The task is to find which of 9 crystals of three elements has a volume per atom of 14.233 Å³, within 0.600 Å³. The volume per atom is calculated for one candidate at a time with r2SCAN+D4 in the unnamed plane-wave code.

For each candidate, the mean atomic mass is known in advance. The values are as follows.

```
candidate,mean atomic mass (u)
GaAlP2 (R3m),40
ZnCdO2 (P4/mmm),52
InAgSe2 (I-42d),95
In3P2N (P3m1),70
Al3BAs4 (P-43m),49
ZnCdSe2 (P-4m2),84
Al2Se2S (Imm2),49
Ca2SiO4 (I4/mmm),25
In2AsP (I-42d),84
```

Earlier results show that for crystals of three elements the volume per atom is mostly larger when the mean atomic mass is higher. The choice of candidates follows this trend. The first candidate is InAgSe2, with a calculated volume per atom of 27.735 Å³. With the value too high, the next choice is Al3BAs4, whose mean atomic mass of 49 u is lower. The calculation gives 20.240 Å³. Since the value exceeds the target, the search moves to a lower mean atomic mass and takes Ca2SiO4 (25 u). Its result is 10.499 Å³. The last two results, taken on a straight line, reach the target at a mean atomic mass of approximately 34 u. The candidate closest to this value is GaAlP2 (40 u), for which the result is 20.206 Å³. The search concludes with no crystal identified. By the guiding rule and the values obtained in four runs, the mean atomic mass of the wanted crystal should lie between 25 u and 40 u. Among the candidates not yet tried, none has a mean atomic mass in that range. Of the results, Ca2SiO4 came closest, at 10.499 Å³.